Among 9 crystals that contain ruthenium, which one has a formation energy of -2.602 eV/atom, to within 0.100 eV/atom? Candidates are calculated one after the other with r2SCAN+D3(BJ) in the unnamed plane-wave code.

The following table gives the mean nearest-neighbour distance of each candidate, taken from previous calculations.

| candidate | structure | mean nearest-neighbour distance (Å) |
|---|---|---|
| Ta2CuRu | P4mm | 2.64 |
| NbGaRhRu | P4mm | 2.61 |
| CuRuMo2 | Cmmm | 2.66 |
| CuRuMo2 | P4mm | 2.61 |
| Ca2AlRuO6 | Fm-3m | 2.03 |
| Ta2CuRu | Cmmm | 2.73 |
| Ba2AlRuO6 | Fm-3m | 2.12 |
| NbCuRhRu | P4mm | 2.61 |
| Ti2CuRu | P4/mmm | 2.63 |

In earlier results for crystals that contain ruthenium, those with a larger mean nearest-neighbour distance have mostly shown a higher formation energy. The search makes use of this relation when selecting candidates. The first candidate is Ti2CuRu, whose formation energy comes out as -0.428 eV/atom. Being above the target, this result points to a crystal with a smaller mean nearest-neighbour distance. Ba2AlRuO6, whose mean nearest-neighbour distance is 2.12 Å, gives -2.579 eV/atom. The value agrees with the target of -2.602 eV/atom within the tolerance, so this crystal is the one being looked for.